# Density of Ge (P6_3/mmc) as a function of biaxial strain in the (0001) plane

We look for the biaxial strain in the (0001) plane at which Ge (P6_3/mmc) has a density of 5.14 g/cm³, within 0.02 g/cm³. The runs use PBE in VASP 6.6.1. The set of settings for which results can be obtained is limited to -2.4, -1.2, 0, +1.2 and +2.4 %.

The search begins at −2.4 %, where the value is 5.20 g/cm³. The current result is too high. It is known that stretching a crystal usually lowers its density. The search therefore moves to 0 %, which yields 5.00 g/cm³. A line through the last two points meets the target at about −1.7 %. The run at −1.2 %, the nearest setting, yields 5.10 g/cm³. Result: no setting is within the tolerance. The target 5.14 g/cm³ is bracketed by the neighbours −2.4 % and −1.2 %, but both miss it. Closest: −1.2 %, with 5.10 g/cm³. Linear estimate for the target: about −1.7 %.

All runs are summarised below, in the order of execution.

| strain (%) | density (g/cm³) |
|---|---|
| −2.4 | 5.20 |
| 0 | 5.00 |
| −1.2 | 5.10 |